Goal: find the pressure at which the mean nearest-neighbour distance of MgO (rock salt) reaches 2.055 Å, within 0.002 Å. Calculated with PBE+D3(BJ) in VASP 6.6.1. Settings are limited to 0, 3, 6 and 12 GPa. Other values cannot be run.

First calculation at 0 GPa gives 2.101 Å. The result is too high. From physics, pressure usually brings the atoms closer together. So the search goes to 6 GPa. It gives 2.077 Å. From a straight line through the last two results: about 11.5 GPa. Nearest setting, 12 GPa, gives 2.056 Å. This is within the tolerance of the target. The search ends.